Target volume per atom for TiNbAlC (P-3m1): search over strain along [1-100] under uniaxial stress

Task: find the strain along [1-100] under uniaxial stress at which the volume per atom of TiNbAlC (P-3m1) reaches 13.803 Å³, within 0.010 Å³. Each run calculates the volume per atom with LDA in Quantum ESPRESSO 7.5. The available settings are -1.2, 0, +1.2 and +2.4 %. Runs at other settings are not possible.

The search starts at 0 % with a result of 13.708 Å³. With the value too low, the search moves toward +1.2 % because stretching a crystal usually gives it more volume. That run gives 13.800 Å³. That is close enough to 13.803 Å³, and no further runs are made.